The question here is at which biaxial strain in the (110) plane the minimum direct gap of YAl2InN4 (P-42m) reaches 1.64 eV, within 0.01 eV. Calculations with PBEsol in VASP are used to answer it. Before these calculations, all structures were relaxed with PBE. Calculations are available only at the following settings: 0, +0.5, +1 and +1.5 %.

At 0 %, the first run gives 1.73 eV. Starting at the limit of the range, the first run gave too high a value. The remaining settings all lie on one side of it. Of these, +1 % comes next. Its run gives 1.67 eV. Drawing a straight line through the two most recent results, the target lies at roughly +1.50 %. At the nearest setting, +1.5 %, the result is 1.64 eV. This is close enough to 1.64 eV to end the search, which took three runs in total.